## Finding a crystal with a target Fermi velocity among crystals of space group Fm-3m

Our target is a Fermi velocity of 5.59 ×10⁵ m/s, with a tolerance of 0.10 ×10⁵ m/s, somewhere among 11 crystals of space group Fm-3m. We calculate the candidates one by one with PBEsol in FLEUR. The relaxation of the structures was carried out with r2SCAN, before the calculations reported here. The table below lists the mean atomic mass of each candidate, which is already known.

```json
[
  {"candidate": "W3Mo", "mean atomic mass (u)": 162},
  {"candidate": "TiMo3", "mean atomic mass (u)": 84},
  {"candidate": "V3W", "mean atomic mass (u)": 84},
  {"candidate": "TiW3", "mean atomic mass (u)": 150},
  {"candidate": "LaMg3", "mean atomic mass (u)": 53},
  {"candidate": "NbMo3", "mean atomic mass (u)": 95},
  {"candidate": "TiCu3", "mean atomic mass (u)": 60},
  {"candidate": "Au3Sn", "mean atomic mass (u)": 177},
  {"candidate": "VMo3", "mean atomic mass (u)": 85},
  {"candidate": "TaMo3", "mean atomic mass (u)": 117},
  {"candidate": "Ca3In", "mean atomic mass (u)": 59}
]
```

For crystals of space group Fm-3m, earlier results suggest that the Fermi velocity is mostly higher when the mean atomic mass is higher. The choice of candidates follows this trend.

The search begins with LaMg3, whose Fermi velocity is 5.26 ×10⁵ m/s.

Too low, so we choose a higher mean atomic mass. The next candidate is TiCu3 (60 u), which gives 3.33 ×10⁵ m/s.

Here the rule of thumb fails: the result for TiCu3 lies further from the target. The mean atomic mass is only part of the picture, and the search continues. Since the value is too low, we pick NbMo3, whose mean atomic mass is higher at 95 u. The calculation gives 6.78 ×10⁵ m/s.

The result is above the target. We move to a crystal with a lower mean atomic mass, TiMo3 at 84 u, and obtain 5.58 ×10⁵ m/s.

Its result is within the tolerance, so the search stops here with this crystal as the answer.